**Screening crystals of space group Pmm2 that contain silicon for a given shear modulus**

We search 10 crystals of space group Pmm2 that contain silicon for a shear modulus of 26.6 GPa, within 1.0 GPa, calculating one candidate after another with PET-OMAD-S as implemented in UPET.

From earlier calculations, we have the following values of volume per atom for the candidates.

| candidate | volume per atom (Å³) |
|---|---|
| Si11Ge | 20.2 |
| HfTi3Si2Ge2 | 15.7 |
| Si7Ge5 | 21.0 |
| TaSi5Ge6 | 21.9 |
| BaCaAu2Si2 | 24.0 |
| TiTa2VSi4 | 14.6 |
| Ag6SiSb | 17.4 |
| Cu6SiSn | 12.7 |
| Si3Ge4Pb | 23.4 |
| Ta2W2Si3Ge | 15.3 |

Looking at earlier results for crystals of space group Pmm2 that contain silicon, a larger volume per atom usually comes with a lower shear modulus. The search makes use of this.

Our first calculation, for Si3Ge4Pb, yields 32.5 GPa. Too high, so a larger volume per atom is called for. The next choice is BaCaAu2Si2, at 24.0 Å³, and it yields 26.2 GPa. It therefore matches the target of 26.6 GPa, and the search is complete.